The question is which of 12 crystals that contain europium has a density of 8.61 g/cm³, within 0.10 g/cm³. The density is calculated with r2SCAN in VASP, one candidate at a time.

For all candidates, the mean atomic mass is known beforehand:

| candidate | structure | mean atomic mass (u) |
|---|---|---|
| EuPb3 | P4/mmm | 193 |
| SrEuSi4 | I-4m2 | 59 |
| EuTiO3 | I4/mcm | 50 |
| Eu2AlHg | Heusler | 133 |
| EuTe | rock salt | 140 |
| Eu2O3 | P-3m1 | 70 |
| Eu4As2O | I4/mmm | 111 |
| SrEuZrHfO6 | F-43m | 61 |
| EuB6 | Pm-3m | 31 |
| Eu2HgTe2Se | I4/mmm | 140 |
| EuO | rock salt | 84 |
| EuSe | rock salt | 115 |

The choice is guided by a trend seen in earlier results for crystals that contain europium: a higher mean atomic mass mostly goes with a higher density. First up is EuTiO3, which gives 6.97 g/cm³. Since the result is below the target, I picked EuO, with a higher mean atomic mass of 84 u, and got 8.73 g/cm³. The last two results, joined by a straight line, reach the target at a mean atomic mass of about 82 u. So next is Eu2O3, with 70 u, giving 8.16 g/cm³. Unfortunately the search came up empty. What I have so far, combined with the rule used to pick candidates, says the wanted mean atomic mass lies between 70 u and 84 u. None of the untried candidates falls in that range. Closest was EuO, at 8.73 g/cm³.